Looking through crystals that contain magnesium for a given minimum direct gap

Among 10 crystals that contain magnesium, which one has a minimum direct gap of 0.7 eV to within 0.1 eV? We calculate the minimum direct gap with PBEsol in GPAW, taking one candidate at a time. Before these calculations, the structures were relaxed with a different method, PBE.

The known values of the mean atomic mass for all candidates are collected in the table below.

```
candidate         mean atomic mass (u)
MgZn2Te3 (P3m1)                   89.6
Mg2NbAlS6 (R3)                    36.1
Mg2TiGeO6 (R3)                    26.5
Mg5ZnSe6 (Cmmm)                   55.1
MgHf2CdO6 (R3)                    59.0
MgCdPb2O4 (Pm)                    76.9
Mg2SiSnN4 (I-4)                   31.4
Mg2TiSnO6 (P4mm)                  31.1
Mg2PBr (R-3m)                     39.9
MgPb2SeS2 (P3m1)                  97.0
```

Among crystals that contain magnesium, a higher mean atomic mass mostly goes with a smaller minimum direct gap, as earlier results show. This tells us which candidates to try first.

The search opens with MgHf2CdO6, which gives 3.5 eV.

The result lies above the target, and we therefore turn to a crystal with a higher mean atomic mass: MgPb2SeS2, whose mean atomic mass is 97.0 u. It gives 0.7 eV.

Since the result falls within the tolerance, the search ends with this crystal.